This section locates, by PBEsol calculations in VASP 6.6.1, the strain along [001] under uniaxial stress for which the transverse strain of HfNb2N3 (I4/mmm) equals 0.291 % within 0.030 %. Calculations are available only at -2, -1, +1 and +2 %.

A first run at +1 % returns -0.135 %. The value so far is too low. Since a crystal that is stretched in one direction usually shrinks across it, the next run used -2 %, which gave 0.300 %. This value falls within the tolerance, and no further runs are needed.